## Which of the crystals that contain gallium has the desired band gap

The aim of this search is to find which of 11 crystals that contain gallium has a band gap of 1.02 eV, within 0.07 eV. The band gap is calculated with r2SCAN+D4 in the unnamed code for one candidate at a time. For all candidates the mean atomic mass is available in advance, as shown below.

\begin{tabular}{lrr}
\hline
candidate & structure & mean atomic mass (u) \\
\hline
AlGa4InP6 & R3 & 51 \\
Zn2GaIn3O8 & R-3m & 48 \\
AlGa2AsP2 & P3m1 & 51 \\
Al2Ga3SbAs4 & R3m & 68 \\
AlGa3As2P2 & Cm & 56 \\
Ga2In5P7 & R3m & 66 \\
GaIn2Sb3 & P3m1 & 111 \\
Ga4CdBi4S & R3m & 126 \\
GaP & R-3m & 50 \\
Ga3InTe4 & P3m1 & 104 \\
GaIn3As4 & Pmm2 & 89 \\
\hline
\end{tabular}

Among crystals that contain gallium, earlier results show that those with a higher mean atomic mass mostly have a smaller band gap. This trend guided the choice of candidates.

The search begins with GaIn2Sb3, for which the calculation gives 0.00 eV.

Since the result lies below the target, the next candidate should have a lower mean atomic mass. This is Ga2In5P7, with 66 u, and its calculation gives 1.00 eV.

The search is complete with Ga2In5P7, which reaches 1.00 eV and so meets the target of 1.02 eV after two runs.